**Identifying a crystal with a specified mean nearest-neighbour distance among crystals of space group Cm**

The question is which of 10 crystals of space group Cm has a mean nearest-neighbour distance within 0.0200 Å of 2.8258 Å. PBEsol calculations in VASP 6.6.1 are done for one candidate at a time. The mean atomic mass of each candidate is already known and is listed below.

```json
[
  {"candidate": "Fe3Co3Ni4Pd2", "mean atomic mass (u)": 66},
  {"candidate": "In2CdSnAs3P", "mean atomic mass (u)": 90},
  {"candidate": "Mg2ZnCd2O5", "mean atomic mass (u)": 42},
  {"candidate": "ReMoAs2P2", "mean atomic mass (u)": 82},
  {"candidate": "GaAlAs2", "mean atomic mass (u)": 62},
  {"candidate": "Mg2Ge2Te3Se2S", "mean atomic mass (u)": 77},
  {"candidate": "Sc3SbTe5Se", "mean atomic mass (u)": 97},
  {"candidate": "GeSnC2", "mean atomic mass (u)": 54},
  {"candidate": "Zn5Cd3S8", "mean atomic mass (u)": 58},
  {"candidate": "Zn2Al3GaO8", "mean atomic mass (u)": 29}
]
```

For crystals of space group Cm, earlier results indicate that the mean nearest-neighbour distance is mostly larger when the mean atomic mass is higher. This rule guided the next choice.

The first calculation is for Mg2Ge2Te3Se2S and gives 2.6224 Å.

The value is under the target. Next is In2CdSnAs3P, whose mean atomic mass is higher, at 90 u. The result is 2.5747 Å.

The result for In2CdSnAs3P moved away from the target, against the rule of thumb. The mean atomic mass therefore does not determine the result alone. Because the result is too low, Sc3SbTe5Se is calculated next, as its mean atomic mass of 97 u is higher. It gives 2.8214 Å.

The result matches the target of 2.8258 Å, so this is the crystal sought. The search took three runs.